### Finding the biaxial strain in the (0001) plane that gives NaNbO3 (R3m) a target in-plane stress

For NaNbO3 (R3m), the biaxial strain in the (0001) plane is varied until the in-plane stress reaches 3.408 GPa within 0.400 GPa. All runs use PBE in ABINIT 10.8.3. Calculations can be performed at -1.5, -0.75, +0.75 and +1.5 % only.

A first calculation at +0.75 % gives 1.870 GPa.

The result is too low, and because more stretching needs more tensile stress, the search moves to +1.5 %. This run gives 3.642 GPa.

That lies within the tolerance, which ends the search.

An interpolation between the runs puts the exact target of 3.408 GPa near +1.401 %.